Suppose we need a density of states near the Fermi level of 1.0 states/eV per atom, within 0.1 states/eV per atom, and have 8 films that contain iridium to choose from. Using PBE in VASP, we calculate the density of states near the Fermi level of one candidate after another.

The table below lists the mean nearest-neighbour distance of every candidate, taken from earlier calculations.

| candidate | crystal structure | film | mean nearest-neighbour distance (Å) |
|---|---|---|---|
| Al6Co2CuIr3(10-10) | P-3m1 | 7.3 Å | 2.4768 |
| Pt4Ir(001) | I4/m | 7.9 Å | 2.7105 |
| YCoIrSi2(100) | I-4m2 | 9.9 Å | 2.4534 |
| ZnIr2Si2(0001) | P-3m1 | 16.5 Å | 2.4282 |
| PdIr4(100) | C2/m | 11.9 Å | 2.6471 |
| Al4CuIr(100) | I422 | 12.1 Å | 2.5095 |
| NiIrSi2(010) | Pmc2_1 | 17.9 Å | 2.3344 |
| Co3Ir2(001) | Immm | 6.5 Å | 2.4717 |

Among films that contain iridium, a larger mean nearest-neighbour distance mostly goes with a higher density of states near the Fermi level, according to earlier results. This helps us choose. The calculation for Pt4Ir(001), the first candidate, gives 1.6 states/eV per atom. The result is above the target, so we move to a smaller mean nearest-neighbour distance. The crystal Al4CuIr(100), at 2.5095 Å, gives 0.4 states/eV per atom. Fitting a straight line to the last two points suggests a mean nearest-neighbour distance of about 2.6100 Å. The candidate closest to that is PdIr4(100) (2.6471 Å): 1.2 states/eV per atom. Here the search finds nothing. Going by the results and by the rule that guided the search, the mean nearest-neighbour distance of the wanted crystal should lie between 2.5095 Å and 2.6471 Å. No untried candidate has a mean nearest-neighbour distance in that range. Of all results, the one for PdIr4(100) came closest, at 1.2 states/eV per atom.